Determination of the share of B replaced by Ga required for a given lattice parameter c of Fe2B (I4/mcm)

This section determines, by calculation with BEEF-vdW in VASP 6.6.1, the share of B replaced by Ga that gives Fe2B (I4/mcm) a lattice parameter c of 4.3870 Å to within 0.0070 Å. At settings other than 0, 6.25, 12.5 and 25 %, no runs could be done.

Starting at 6.25 %, one obtains 4.2746 Å. This value is too low. Since a single run does not indicate in which direction to proceed, a second run is made at 0 %. It gives 4.2459 Å. A straight line fitted through the two latest points meets the target near 30.7 %. The closest setting available, 25 %, yields 4.3873 Å. This result is close enough to the target of 4.3870 Å, so the search stops here, after three runs in total.